**The minimum direct gap of crystals that contain selenium: looking for a match**

The task is to find, among 14 crystals that contain selenium, one whose minimum direct gap equals 1.20 eV to within 0.04 eV. Candidates are calculated one after another with PBEsol, using GPAW 26.7.0. The crystal structures used here had previously been relaxed with PBE.

The candidates are listed below together with their mean atomic mass, which is known beforehand.

```
candidate	structure	mean atomic mass (u)
Cd4SeS3	Cm	78.10
ZnHgPb6Se8	P2/m	133.81
Na2SeO	P31m	35.24
HgAl2Se4	spinel	81.49
AlGa2InSe6	Cm	75.51
Al2CdSe4	spinel	68.89
Sc2Sb2Te5Se	Pm	105.04
SnSeS	I2_12_12_1	76.58
Bi2Sb2Te3Se3	Cm	128.12
Li2TaNbSe6	R3	76.16
MgPbSeS	Pmm2	85.63
MgHgSe2	P6_3mc	95.71
SrAgSeF	P4/nmm	73.36
Be2CdHgSe4	P3m1	80.86
```

Earlier results for crystals that contain selenium show that those with a higher mean atomic mass mostly have a smaller minimum direct gap, and this guides the choice among the candidates.

For ZnHgPb6Se8, the first crystal examined, the result is 0.68 eV. With the value below the target, MgHgSe2 is chosen for its lower mean atomic mass of 95.71 u. Its result is 0.22 eV. The outcome for MgHgSe2 runs against the rule of thumb and takes the value away from the target. Other factors besides the mean atomic mass must play a part, and the search continues. Since the value is too low, the next candidate should have a lower mean atomic mass. Al2CdSe4, with 68.89 u, gives 1.21 eV. This is the crystal the search was meant to find, and it took three runs to reach it.